**Which thickness of a film with (110) faces gives Pt (fcc) the wanted mean nearest-neighbour distance**

At which thickness of a film with (110) faces does the mean nearest-neighbour distance of Pt (fcc) reach 2.6711 Å, within 0.0020 Å? We answer this with PBE calculations in VASP. We can run calculations only at 4.2, 7, 9.8 and 12.6 Å.

A first run at 9.8 Å returns 2.7036 Å. The value lies above the target. A single run gives no direction, so we try 7 Å next and obtain 2.6724 Å. This lies within the tolerance of the target, so the search ends here.